Selecting from crystals of three elements by band gap

We have 12 crystals of three elements and want one with a band gap of 4.1 eV, allowing 0.1 eV. Calculations with LDA in GPAW 26.7.0 are made for one candidate at a time. Before these calculations, the structures were relaxed with a different method, HSE06+D3.

Each candidate's mean atomic mass is already available. The table below collects these values.

| candidate | mean atomic mass (u) |
|---|---|
| Bi3SbS8 (Cm) | 83.77 |
| CdH6C2 (P2_1/c) | 15.83 |
| MoH3F3 (R3m) | 22.28 |
| MgPSe3 (R-3) | 58.44 |
| FeC5O5 (C2/c) | 17.81 |
| ScNbF8 (Amm2) | 28.98 |
| BiSb3S8 (Cm) | 69.23 |
| NbAlF8 (Amm2) | 27.19 |
| GaHgCl4 (P-1) | 68.69 |
| ZrHf3S8 (R-3m) | 73.60 |
| ZrSn3Se8 (P-3m1) | 89.93 |
| Bi2S2O (P4/nmm) | 99.62 |

A useful guide comes from earlier results for crystals of three elements. Those with a higher mean atomic mass mostly have a smaller band gap, so we pick candidates with this in mind. First we calculate Bi2S2O and find 0.8 eV. This is too low, so we turn to a crystal with a lower mean atomic mass: ScNbF8, whose mean atomic mass is 28.98 u. It gives 4.1 eV. This crystal meets the requirement, which completes the search.